### Finding the share of Si replaced by Sn that gives SiO2 (P6_322) a target density

Runs with PBEsol in GPAW 26.7.0 are used to find the share of Si replaced by Sn at which the density of SiO2 (P6_322) equals 2.61 g/cm³ within 0.07 g/cm³. Calculations are available only at the following settings: 0, 25, 50, 75 and 100 %.

The search begins at 100 %, with a result of 3.50 g/cm³.

Starting at an extreme setting gave a value above the target. The remaining candidates therefore all lie on one side, and 75 % is tried next. The result is 3.32 g/cm³.

The last step went the right way but not far enough, so 50 % comes next. It gives 3.04 g/cm³.

The linear estimate from the last two runs is about 12 %. We take 0 %, the nearest setting available, and obtain 2.08 g/cm³.

Drawing a straight line through the last two results puts the target near 28 %. At the nearest setting, 25 %, the result is 2.61 g/cm³.

This meets the target: at 25 % the value is 2.61 g/cm³, after five runs.